The biaxial strain in the (0001) plane at which the mean nearest-neighbour distance of NbMoCN (P3m1) reaches 2.1663 Å, within 0.0020 Å, is sought by calculations with AM05 in Quantum ESPRESSO. Calculations are available for -2.4, -1.2, 0, +1.2 and +2.4 % only.

Starting at 0 %, a value of 2.1863 Å is obtained. So far the value is too high. -1.2 % is tried next, since stretching a crystal usually moves its atoms apart. It gives 2.1761 Å. Linear estimation from the last two results gives about -2.4 %. At -2.4 %, the nearest setting available, 2.1661 Å is obtained. The target is thus met within the tolerance after three runs.